## Finding the biaxial strain in the (10-10) plane that gives AlAgS2 (P3m1) the wanted density

This entry searches for the biaxial strain in the (10-10) plane at which the density of AlAgS2 (P3m1) is 4.56 g/cm³, allowing 0.01 g/cm³. SCAN+rVV10 calculations in VASP 6.6.1 supply the values. Runs are possible only at the following settings: -1, -0.5, 0, +0.5 and +1 %.

First run: at 0 %, the value is 4.58 g/cm³.

So far the result is too high. It is known that stretching a crystal usually lowers its density. That points to +0.5 % as the next setting, and it gives 4.56 g/cm³. That is close enough to the target of 4.56 g/cm³, and the search stops after two runs.